The mean nearest-neighbour distance of In2AsP (R3m) is to be brought to 2.597 Å, with a tolerance of 0.002 Å, by varying the biaxial strain in the (0001) plane. All values are obtained from PBE calculations in CP2K 2026.2. Calculations can be carried out at the following settings only: -2, -1, 0, +1 and +2 %.

At 0 %, the calculation yields 2.615 Å. The next setting is fixed by the observation that stretching a crystal usually moves its atoms apart. As the present value is too high, the run is made at -1 %. It gives 2.606 Å.

Drawing a straight line through the two most recent results places the target at about -2.0 %. The calculation is carried out at -2 %, the setting closest to this, giving 2.597 Å. The result agrees with the target within the tolerance, so the search is stopped after three runs.